### Search for a target shear modulus among crystals of three elements

The question considered is which of 9 crystals of three elements reaches a shear modulus of 54 GPa, with a tolerance of 4 GPa. The shear modulus is computed candidate by candidate, with SevenNet-l3i5 in SevenNet.

The table below lists, for each candidate, the mean nearest-neighbour distance obtained in earlier calculations.

| candidate | structure | mean nearest-neighbour distance (Å) |
|---|---|---|
| GePb2C | R3m | 2.5151 |
| Al3NiRu | I4mm | 2.5089 |
| FeCoSn2 | P2_1 | 2.6376 |
| Ti4C3N | Pm-3m | 2.1619 |
| HfSi3O8 | Immm | 1.8154 |
| Nb5C2N3 | R-3m | 2.2092 |
| ZrHf3O8 | P-1 | 2.0595 |
| FePdSn2 | P6/mmm | 2.7297 |
| MgGeN2 | R-3m | 2.1049 |

Among crystals of three elements, a larger mean nearest-neighbour distance has mostly gone with a lower shear modulus in earlier results, and the search uses this as a guide. The search starts with FePdSn2, which gives 27 GPa. Since the result is below target, FeCoSn2 is chosen for its smaller mean nearest-neighbour distance of 2.6376 Å. It gives 35 GPa. On a straight line through the last two points, the target corresponds to a mean nearest-neighbour distance of approximately 2.4189 Å. The nearest remaining crystal, Al3NiRu (2.5089 Å), gives 41 GPa. A linear estimate from the last two results places the target near a mean nearest-neighbour distance of 2.2301 Å. The closest remaining candidate is Nb5C2N3, at 2.2092 Å, which yields 109 GPa. The search ended without a match. Taken together, the results so far and the search rule place the wanted crystal at a mean nearest-neighbour distance between 2.2092 Å and 2.5089 Å, but none of the untried candidates falls in that range. The closest result was that of Al3NiRu, at 41 GPa.